I look for an elastic constant C13 of 161 GPa, within 2 GPa, among 8 crystals of space group I4_1md. Each candidate is calculated separately with PBEsol in the unnamed code.

Known mean nearest-neighbour distances of the candidates, from earlier calculations:

```json
[
  {"candidate": "SnSiO4", "mean nearest-neighbour distance (Å)": 1.810},
  {"candidate": "VSiO4", "mean nearest-neighbour distance (Å)": 1.778},
  {"candidate": "AlIrO4", "mean nearest-neighbour distance (Å)": 1.887},
  {"candidate": "ZrNbCN", "mean nearest-neighbour distance (Å)": 2.221},
  {"candidate": "TiNbCN", "mean nearest-neighbour distance (Å)": 2.127},
  {"candidate": "NbN", "mean nearest-neighbour distance (Å)": 2.206},
  {"candidate": "TiMoC", "mean nearest-neighbour distance (Å)": 2.032},
  {"candidate": "HfNbCN", "mean nearest-neighbour distance (Å)": 2.211}
]
```

Previous results for crystals of space group I4_1md link mean nearest-neighbour distance and elastic constant C13. Those with a larger mean nearest-neighbour distance mostly have a lower elastic constant C13, and I choose on that basis.

Starting with HfNbCN: 113 GPa. That is below the target. Next is AlIrO4, with a smaller mean nearest-neighbour distance of 1.887 Å. Result: 168 GPa. That is above the target. Next is TiMoC, with a larger mean nearest-neighbour distance of 2.032 Å. Result: 113 GPa. The search did not find the crystal. I expect its mean nearest-neighbour distance to be between 1.887 Å and 2.032 Å, given the results so far and the rule that guided the search. No untried candidate lies in that window. The nearest was AlIrO4, at 168 GPa.